Finding the pressure at which YNiSb (half-Heusler) reaches a set density

For YNiSb (half-Heusler) I look for the pressure that brings the density to 7.36 g/cm³, give or take 0.01 g/cm³, using PBEsol in VASP. Runs are possible at 0, 1.5, 3 and 4.5 GPa only, so I have to work with those points.

I start at 0 GPa, which gives 7.26 g/cm³. The value so far is too low. Since pressure raises the density, I moved to 1.5 GPa, which gives 7.36 g/cm³. Close enough to 7.36 g/cm³. I stop the search after two runs.